For Cs2Pb2BrCl5 (Cmmm), runs with PW91 in VASP search for the shear strain between [010] and [100] that brings the minimum direct gap to 1.96 eV, within 0.01 eV. Relaxation of the structures had been done with PBEsol ahead of these runs. Sampling is restricted to 0, +1.5, +3 and +4.5 %, with nothing in between.

First run: 0 %, giving 1.99 eV. With the first run at a limit of the range and its value too high, the remaining choices all lie on one side. The run at +1.5 % yields 1.96 eV. This falls within the tolerance, so the search for 1.96 eV ends with two runs.